For ScGaO3 (Cm), the biaxial strain in the (010) plane giving a density of 4.76 g/cm³ within 0.01 g/cm³ is located with PBE calculations in the unnamed code. Runs are restricted to -2.4, -1.6, -0.8 and 0 %, and no other settings can be used.

The calculation at 0 % yields 4.65 g/cm³.

It is known that stretching a crystal usually lowers its density. With the current value too low, −1.6 % was therefore chosen next, and 4.76 g/cm³ was obtained.

With this, 4.76 g/cm³ is matched within the tolerance after two runs, and the search is closed.